This section follows a search for the biaxial strain in the (001) plane at which the maximum zone-centre phonon frequency without LO shift of NbWO4 (Cmmm) equals 593.8 cm⁻¹ within 7.0 cm⁻¹, using PBEsol in the unnamed code. The calculations can only be run at the following settings: 0, +1.5, +3 and +4.5 %.

A first calculation at +4.5 % yields 578.7 cm⁻¹. Since the first run, made at the end of the range, gave a value that was too low, every setting that could raise it lies on the same side. We take +1.5 % next and find 655.5 cm⁻¹. With the target between the values at +1.5 % and +4.5 %, the next setting is +3 %, between the two, and the result is 615.3 cm⁻¹. At this point the target of 593.8 cm⁻¹ is bracketed by the neighbouring settings +3 % and +4.5 %, yet both results still miss the tolerance. The closest result belongs to +4.5 %, namely 578.7 cm⁻¹. If we join the two results by a straight line, it crosses the target at about +3.9 %.